Tuning the mean nearest-neighbour distance of Ba2HfTiO6 (P4/mmm) by strain along [001] under uniaxial stress

Target: mean nearest-neighbour distance of Ba2HfTiO6 (P4/mmm) at 2.158 Å ± 0.001 Å. Variable: strain along [001] under uniaxial stress. Method PET-OMAD-S, program UPET. Runs are available only at -1.5, -0.75, 0, +0.75 and +1.5 %.

Run 1, at 0 %: 2.166 Å. The result is too high, and stretching a crystal usually moves its atoms apart. That points to -0.75 %, which was run next and gives 2.162 Å. A line through the last two results gives about -1.50 %. Nearest setting is -1.5 %, result 2.158 Å. That meets the tolerance. No further runs needed.